At which pressure does the volume per atom of LiH (rock salt) come to 5.527 Å³ within 0.100 Å³? This was determined from a series of LDA calculations performed with Quantum ESPRESSO. Runs are available at 0, 5, 10 and 20 GPa and at no other settings.

The first run, at 0 GPa, gives 7.473 Å³. Given that pressure lowers the volume per atom, and that the value found so far is too high, the search continues at 10 GPa. The result there is 6.234 Å³. The last two values, joined by a straight line, point to about 15.7 GPa. Since 20 GPa is the closest available setting, it was used next and gives 5.547 Å³. With 5.547 Å³ at 20 GPa, the target of 5.527 Å³ is reached. The search took three runs.